We want the maximum atomic spin moment of TaVSe4 (P-6m2) to come to 0.850 μB, give or take 0.004 μB, by changing the biaxial strain in the (0001) plane. Each run is a calculation with PBE+D3(BJ) in GPAW. Only the following settings are available for runs: -1.6, -0.8, 0, +0.8 and +1.6 %.

A first calculation at 0 % yields 0.829 μB.

Too low, but a single point says nothing about the slope. We therefore run at -1.6 %, which gives 0.786 μB.

A straight line through the last two runs reaches the target at about +0.78 %. The nearest available setting is +0.8 %, which gives 0.851 μB.

This result is close enough to the target of 0.850 μB, and we stop here after three runs.